Using PBEsol in the unnamed plane-wave code, we searched for the pressure at which AgPbAs (P4_2/mmc) has a density of 8.17 g/cm³, within 0.05 g/cm³. Only 0, 1.5, 3 and 6 GPa are available as settings for the runs.

A first calculation at 0 GPa yields 7.90 g/cm³.

The current result is too low. Because pressure raises the density, the search moved to 3 GPa, which gave 8.40 g/cm³.

A straight line through the last two runs reaches the target at about 1.6 GPa. The nearest available setting is 1.5 GPa, which gives 8.16 g/cm³.

The result is close enough to 8.17 g/cm³, so no further runs were needed.